At what pressure does the lattice parameter c of BP (wurtzite) reach 5.207 Å, within 0.005 Å? This is determined by calculations with r2SCAN in the unnamed plane-wave code. The runs are restricted to the settings 0, 2.5, 5, 7.5 and 10 GPa. Intermediate values cannot be computed.

The initial run at 7.5 GPa gives a value of 5.225 Å. The value obtained is too high. Physically, pressure usually shortens the lattice parameters. The search accordingly proceeds to 10 GPa, with a result of 5.204 Å. This value meets the tolerance, and no further runs are needed. An interpolation between the runs places the exact target of 5.207 Å at about 9.64 GPa.